# Copper-doped crystals: selection by change in volume per atom

The change in volume per atom of 13 copper-doped crystals is calculated one by one with PET-OMat-S+D3(BJ) (UPET 0.3.1) until one reaches -1.330 % within 0.100 %.

Distance to the site's neighbours for each candidate, from earlier calculations:

| candidate | crystal structure | defect | mean distance to neighbours (Å) |
|---|---|---|---|
| ZrPtSi | Pnma | Cu-doped, cell of 24 atoms | 2.45 |
| MgZn3SeS3 | R3m | Cu-doped, cell of 32 atoms | 2.31 |
| MgZn2S3 | R3m | Cu-doped, cell of 24 atoms | 2.31 |
| Mg2IBr3 | P3m1 | Cu-doped, cell of 24 atoms | 2.66 |
| CaLi3MnN3 | R-3 | Cu-doped, cell of 32 atoms | 2.19 |
| CdHg4Te5 | I-4m2 | Cu-doped, cell of 30 atoms | 2.56 |
| ScZnAlO4 | R3m | Cu-doped, cell of 28 atoms | 1.98 |
| KNiF3 | cubic perovskite | Cu-doped, cell of 30 atoms | 2.03 |
| NiO2 | CdI2 type | Cu-doped, cell of 27 atoms | 1.92 |
| NaMgSb | P4/nmm | Cu-doped, cell of 24 atoms | 3.13 |
| MgZn3O4 | P-43m | Cu-doped, cell of 32 atoms | 1.99 |
| SiC | zinc blende | Cu-doped, cell of 54 atoms | 1.98 |
| Al2O3 | R-3c | Cu-doped, cell of 40 atoms | 2.00 |

Guide for the search: in earlier results for copper-doped crystals, change in volume per atom mostly falls as distance to the site's neighbours rises, a larger distance to the site's neighbours going with a smaller change in volume per atom.

Start with Cu-doped MgZn2S3: -0.717 %. Above target. The next candidate, Cu-doped ZrPtSi, has a larger distance to the site's neighbours of 2.45 Å and returns -0.566 %. Away from the target with Cu-doped ZrPtSi, contrary to what distance to the site's neighbours suggested. Continuing the search. Since the value lies above the target, we turn to a crystal with a larger distance to the site's neighbours, namely Cu-doped Mg2IBr3 with 2.66 Å, and obtain -1.274 %. This crystal fits. No further candidates checked.